# Screening crystals that contain tantalum for a chosen formation energy

We search 10 crystals that contain tantalum for one with a formation energy of −0.5092 eV/atom, within 0.0500 eV/atom. Each candidate is calculated separately with PET-MAD-S 1.6 in UPET 0.3.1.

Earlier calculations provide the following values of volume per atom for the candidates.

| candidate | volume per atom (Å³) |
|---|---|
| Ti4TaC2N3 (R3m) | 10.0 |
| Ta3Nb2C5 (I4/mmm) | 11.2 |
| TaC (P6_3/mmc) | 13.0 |
| HfTaC2 (R-3m) | 11.7 |
| Zr2TaNbN4 (P-6m2) | 11.3 |
| ZrTaSiGe (Pmm2) | 17.5 |
| Ta3Nb2C5 (Immm) | 11.2 |
| Ta2NbSi6 (C222) | 14.3 |
| TiTaAl2 (P4/mmm) | 16.3 |
| Ti3Ta2Al11 (P4mm) | 15.8 |

Earlier results show a trend for crystals that contain tantalum. A larger volume per atom usually comes with a higher formation energy. We choose candidates with this in mind. First candidate: ZrTaSiGe, with −0.3624 eV/atom. The value is above the target. We move to a smaller volume per atom and try TiTaAl2 (16.3 Å³), which gives −0.3709 eV/atom. Too high. Next is Ti3Ta2Al11, whose volume per atom is smaller, at 15.8 Å³. The result is −0.3832 eV/atom. This is too high, so we pick a crystal with a smaller volume per atom: TaC, at 13.0 Å³. It gives −0.6249 eV/atom. Fitting a straight line to the last two results points to about 14.3 Å³ in volume per atom. Among those left, Ta2NbSi6 is nearest with 14.3 Å³. Its result is −0.4861 eV/atom. This crystal fits, and the search is done after five runs.